Among 13 films that contain gadolinium, which one reaches a maximum atomic spin moment of 6.772 μB, within 0.008 μB? Candidates are calculated one by one with PBEsol in VASP.

Earlier calculations give the mean nearest-neighbour distance of every candidate, listed below.

```
candidate      crystal structure                     film  mean nearest-neighbour distance (Å)
GdYS2(001)                     –  11 Å, Gd at the surface                               2.6961
GdNiSi(100)               P4/nmm                    6.0 Å                               2.4598
GdC2(110)                 I4/mmm                    7.8 Å                               1.6892
GdY2P3(001)                    –    8 Å, Y at the surface                               2.7778
Gd2O3(0001)                P-3m1                    5.8 Å                               2.3026
GdYGe2(010)                 Amm2                    4.3 Å                               2.7272
La2GdP3(001)                   –   8 Å, La at the surface                               2.8275
KGdS2(11-20)                R-3m                    4.0 Å                               2.7201
GdFe2Ge2(100)             I4/mmm                    8.0 Å                               2.4276
Gd2YN3(001)                    –   7 Å, Gd at the surface                               2.3653
GdAg(110)              CsCl type                    7.7 Å                               3.0586
GdZn(110)              CsCl type                    5.0 Å                               2.9556
GdN(001)               rock salt                   14.8 Å                               2.3786
```

The choice is guided by a trend seen in earlier results for films that contain gadolinium: a larger mean nearest-neighbour distance mostly goes with a larger maximum atomic spin moment.

First up is Gd2YN3(001), which gives 6.791 μB. With the last result too high, Gd2O3(0001) follows (mean nearest-neighbour distance 2.3026 Å, which is smaller), and it gives 6.776 μB. This crystal matches 6.772 μB within tolerance, which ends the search.